# Selecting one of the crystals with the wurtzite structure by its minimum direct gap

Which of 11 crystals with the wurtzite structure has a minimum direct gap of 2.47 eV, within 0.09 eV? The minimum direct gap is calculated for one candidate at a time, with HSEsol in VASP. All structures were first relaxed with PBE. The values were then calculated on these structures.

The table below gives the known mean atomic mass of every candidate.

| candidate | mean atomic mass (u) |
|---|---|
| CuBr | 71.72 |
| ZnS | 48.72 |
| CdS | 72.23 |
| BN | 12.41 |
| BeTe | 68.31 |
| SiSn | 73.40 |
| CuCl | 49.50 |
| GaP | 50.35 |
| CdTe | 120.00 |
| AlSb | 74.37 |
| CdSe | 95.69 |

Among crystals with the wurtzite structure, a higher mean atomic mass mostly goes with a smaller minimum direct gap, according to earlier results. The search made use of this. The search begins with GaP, which gives 2.01 eV. This lies below the target. A lower mean atomic mass is needed. ZnS has 48.72 u and gives 3.15 eV. This lies above the target. A higher mean atomic mass is needed. CuCl has 49.50 u and gives 2.26 eV. Of the values computed in three runs, the one for CuCl (2.26 eV) came closest. By those results and the search rule, the wanted crystal should have a mean atomic mass between 48.72 u and 49.50 u. No untried candidate falls there, so the search ends without a result.